**Search over pressure for a target lattice parameter a in NaBr (rock salt)**

Calculations with PBEsol+D3(BJ) in SIESTA 5.4.2 were run to find the pressure that brings the lattice parameter a of NaBr (rock salt) to 5.6421 Å, within 0.0200 Å. Runs are restricted to 0, 1.5, 3 and 6 GPa, and no intermediate settings can be computed.

Starting at 6 GPa, the calculation yields 5.5172 Å.
It is known that pressure usually shortens the lattice parameters. As the current value is too low, the next setting is 3 GPa, and it gives 5.6419 Å.
That is close enough to 5.6421 Å, so the search stops after two runs.